Search for a target volume per atom among crystals of three elements

Using PBE in VASP, I went through 13 crystals of three elements one at a time to find one with a volume per atom of 14.43 Å³, allowing 0.70 Å³.

I already had the mean atomic mass for all candidates:

```
candidate         mean atomic mass (u)
TiB2H2 (P6/mmm)                     14
K3ScSi (P6/mmm)                     38
Zn5CdTe6 (P1)                      100
KNbO3 (P4mm)                        36
HfSi3O2 (P-1)                       49
ScGa5S (P-6m2)                      61
Ca2SnN (P4/mmm)                     53
KSiH (P4/mmm)                       23
ZnCd2Se3 (P-3m1)                    88
MgCd3Se4 (P3m1)                     85
HoMoN2 (P-6m2)                      72
ZnBe4Te (P3)                        38
Ga4AsN3 (Pm-3m)                     49
```

For crystals of three elements, a higher mean atomic mass had mostly gone with a larger volume per atom in earlier results. I chose candidates with that in mind.

The search began with MgCd3Se4, for which I got 29.40 Å³. The result was above the target, so the next candidate needed a lower mean atomic mass. I chose HfSi3O2 (49 u), which gave 14.19 Å³. Since that was close enough to 14.43 Å³, this crystal was the one sought.